I want to find the pressure at which HC4NCl (P-1) has a density of 2.15 g/cm³, to within 0.03 g/cm³. The runs use r2SCAN+D3(BJ)-ATM in the unnamed plane-wave code. Runs are possible only at the following settings: 0, 2, 4 and 6 GPa.

Starting at 6 GPa, the calculation gives 2.31 g/cm³. The value so far is too high. Since pressure raises the density, the next run moves to 4 GPa, which gives 2.21 g/cm³.

From the last two runs, a linear estimate gives 2.8 GPa. The closest setting available is 2 GPa, and it gives 2.07 g/cm³. Between 2 GPa and 4 GPa the result passes the target of 2.15 g/cm³, but neither of these two neighbouring settings lands within the tolerance. The nearest result is 2.21 g/cm³, from 4 GPa. A straight-line estimate puts the target at about 3.1 GPa.